**Screening crystals of space group R3m that contain chlorine for a target minimum direct gap**

Among 10 crystals of space group R3m that contain chlorine, one with a minimum direct gap of 2.67 eV to within 0.09 eV is sought. Candidates are calculated one after another, using LDA in SIESTA.

For each candidate, the mean atomic mass is known in advance. The values are as follows.

```
candidate	mean atomic mass (u)
LiAlNCl	21
LiGaNCl	32
Na3LiICl3	39
AgBiNCl	92
LiInNCl	43
LiYNCl	36
CuBiNCl	80
Ti2BrN2Cl	40
Hf2BrN2Cl	83
Zr2BrN2Cl	54
```

Earlier results for crystals of space group R3m that contain chlorine show that those with a higher mean atomic mass mostly have a smaller minimum direct gap. This guides the choice of candidates.

1. Zr2BrN2Cl is calculated first. Its minimum direct gap is 2.01 eV.
2. This is below the target, so a crystal with a lower mean atomic mass is taken next: Ti2BrN2Cl, with a mean atomic mass of 40 u. It gives 1.13 eV.
3. Contrary to expectation from the mean atomic mass, the result for Ti2BrN2Cl is further from the target. The search proceeds with the remaining candidates. With the value too low, the next choice is LiAlNCl, whose mean atomic mass of 21 u is lower. The calculation gives 4.25 eV.
4. A linear estimate from the last two results puts the target near a mean atomic mass of 31 u. The nearest remaining candidate is LiGaNCl (32 u), which yields 2.69 eV.

The calculation for LiGaNCl yields 2.69 eV and thereby meets the target, after four runs.